Which pressure gives SiC (Pmma) a density of 3.163 g/cm³ within 0.008 g/cm³? Runs with r2SCAN in VASP 6.6.1 answer this. The available settings are limited to 0, 2, 4 and 8 GPa.

Starting at 4 GPa, the result is 3.196 g/cm³. The value so far is too high. Since pressure raises the density, the next setting is 0 GPa, which gives 3.133 g/cm³. The last two runs, joined by a straight line, put the target near 1.9 GPa. At 2 GPa, the closest setting available: 3.164 g/cm³. The search is complete after three runs, as this result lies within tolerance.